Screening crystals that contain lithium for a target formation energy

Which of 12 crystals that contain lithium has a formation energy of -1.1766 eV/atom, to within 0.0700 eV/atom? To answer this, candidates are calculated one after another with PBE+D3(BJ), using CP2K. The mean nearest-neighbour distance of each candidate is known from earlier calculations and is listed below.

| candidate | structure | mean nearest-neighbour distance (Å) |
|---|---|---|
| LiGaO2 | P4/mmm | 1.92 |
| LiBiH4O4 | P2/m | 1.23 |
| K3LiI4 | Pm-3m | 3.41 |
| Li2CdGeO4 | C2/m | 2.00 |
| Li4SiSnAs4 | Amm2 | 2.50 |
| LiBiI4 | C2/m | 3.00 |
| Li4SiSnP4 | Amm2 | 2.38 |
| Li2CdSiSe4 | I-4 | 2.39 |
| Li3PSe2S2 | Fmm2 | 2.24 |
| Li2In3Ag3 | Cm | 2.84 |
| LiAsO2 | R-3m | 2.20 |
| Li2ZnGeO4 | C2/m | 1.98 |

The choice among the candidates draws on earlier results for crystals that contain lithium, in which those with a larger mean nearest-neighbour distance mostly also have a higher formation energy. The first candidate is Li4SiSnAs4, whose formation energy comes out as -0.0964 eV/atom. Because the result is too high, a candidate with a smaller mean nearest-neighbour distance followed, namely LiBiH4O4 with 1.23 Å. The calculated value is -1.1691 eV/atom. This crystal meets the requirement, and the search is accordingly closed.